The target was a mean nearest-neighbour distance of 2.490 Å for Ge (diamond), within 0.002 Å, reached by varying the biaxial strain in the (001) plane. The calculations used rev-vdW-DF2 in VASP. Runs were possible only at 0, +1.2, +2.4 and +3.6 %.

A first calculation at 0 % returned 2.478 Å.

The last value came out too low. As stretching a crystal usually moves its atoms apart, the appropriate side was clear, and +2.4 % produced 2.503 Å.

A straight line through the last two runs reached the target at about +1.2 %. The nearest available setting, +1.2 %, gave 2.490 Å.

This was within the tolerance, and the search for 2.490 Å ended after three runs.